**Screening crystals that contain arsenic for a chosen effective hole mass**

We have 8 crystals that contain arsenic, and we want the one whose effective hole mass comes to 0.22 mₑ, give or take 0.01 mₑ. Each candidate gets its own PBEsol+D3(BJ) calculation in SIESTA. Before any of this, the structures had already been relaxed with PBEsol. Earlier calculations give us the minimum direct gap of every candidate, as listed here:

```
candidate    structure  minimum direct gap (eV)
Al2GaIn2As5        R3m                    0.326
AlInAs2          P-4m2                    0.749
AlBAs2           P-4m2                    0.711
Al3GaInAs5        Imm2                    1.024
Al3Ga5As4P4        R3m                    1.054
Si2As2O         Cmc2_1                    1.260
GaAlAs2          P-4m2                    1.100
Al2GaAsP2        I-4m2                    1.639
```

To choose the next candidate, we lean on earlier results for crystals that contain arsenic, which show that those with a larger minimum direct gap mostly have a larger effective hole mass.

1. Our first choice is Al2GaAsP2, and we get 0.26 mₑ.
2. The result exceeds the target. The next choice, Si2As2O, has a smaller minimum direct gap of 1.260 eV and gives 0.62 mₑ.
3. That went the wrong way: Si2As2O took us away from the target. The minimum direct gap is only a rough guide. Since the value is too high, the next candidate is Al2GaIn2As5, with a smaller minimum direct gap of 0.326 eV. Its result is 0.09 mₑ.
4. If we draw a straight line through the last two points, the target sits near a minimum direct gap of 0.555 eV. The nearest remaining candidate is AlBAs2, at 0.711 eV, which gives 0.22 mₑ.

This is the crystal we were looking for, so the search ends here.